### Selection of a crystal by ionisation energy from films that contain tin

The question is which of 11 films that contain tin has an ionisation energy of 9.38 eV, within 0.10 eV. The ionisation energy is calculated with r2SCAN in the unnamed plane-wave code, one candidate at a time. For each candidate, the band gap had already been calculated. These values are as follows.

| candidate | crystal structure | film | band gap (eV) |
|---|---|---|---|
| Si2GeSn(11-20) | R3m | 6.2 Å, H-capped | 1.718 |
| CaSnO3(11-20) | R-3 | 5.5 Å | 2.821 |
| SnSeS(110) | Imma | 5.4 Å | 1.269 |
| Mg2SnO4(100) | Pbam | 13.0 Å | 2.324 |
| Li2SnF6(10-10) | P-31m | 17.5 Å | 6.359 |
| Ge2Sn(11-20) | P3m1 | 8.5 Å, H-capped | 0.996 |
| GeSn4Te5(100) | I4 | 4.9 Å | 0.574 |
| MgSn2Pb2Se5(010) | Imm2 | 12.0 Å | 0.973 |
| Mg2SnS3(10-10) | P-3m1 | 6.6 Å | 2.621 |
| Ti2GeSnO8(010) | Immm | 9.8 Å | 1.496 |
| Sr2ZrSnO6(100) | P4/mbm | 11.6 Å | 2.961 |

Earlier results for films that contain tin show that those with a larger band gap mostly have a higher ionisation energy, and this trend guided the choice. The initial candidate, Si2GeSn(11-20), has a calculated ionisation energy of 4.86 eV. Since the value falls short of the target, the next candidate is Li2SnF6(10-10), whose band gap is larger at 6.359 eV. Its result is 9.33 eV. Its result meets the target of 9.38 eV within the tolerance, which identifies it as the crystal sought.